# Adjustment of the volume per atom of B3PN2 (I-4m2) by biaxial strain in the (100) plane

At which biaxial strain in the (100) plane does the volume per atom of B3PN2 (I-4m2) come to 7.56 Å³, to within 0.02 Å³? Calculations with MACE-MPA-0+D3(BJ) in MACE 0.3.16 are used to answer this. Calculations are available only at the following settings: -2, -1, +1 and +2 %.

The first run, at -1 %, gives 7.36 Å³. So far the result is too low. It is known that stretching a crystal usually gives it more volume. The search therefore moves to +2 %, which yields 7.65 Å³. Linear estimation from the two latest results suggests a setting of about +1.1 %. The nearest one available, +1 %, returns 7.55 Å³. This lies within the tolerance around the target of 7.56 Å³, and the search ends after three runs.

The table that follows gathers all of the runs described above, in their original order.

```
strain (%)	volume per atom (Å³)
-1	7.36
2	7.65
1	7.55
```